# Which of the crystals of space group P4_2/mnm meets a target band gap?

The aim is to identify, from 8 crystals of space group P4_2/mnm, a crystal whose band gap equals 7.0 eV with a tolerance of 0.3 eV. Candidates are calculated one after another with r2SCAN+D3(BJ) in VASP 6.6.1. Each candidate is listed below together with its mean atomic mass, which is known beforehand.

| candidate | mean atomic mass (u) |
|---|---|
| SiO2 | 20 |
| N | 14 |
| GaN | 42 |
| As | 75 |
| NbCl3O | 43 |
| P | 31 |
| AlN | 20 |
| Se | 79 |

Earlier results for crystals of space group P4_2/mnm indicate that those with a higher mean atomic mass mostly have a smaller band gap, and this trend guides the choice of candidates.

1. The initial calculation, for SiO2, returns a band gap of 6.6 eV.
2. Since the result lies below the target, the next candidate should have a lower mean atomic mass. The choice is N (14 u), giving 7.1 eV.

This crystal thus satisfies the target, and the search ends after two runs in total.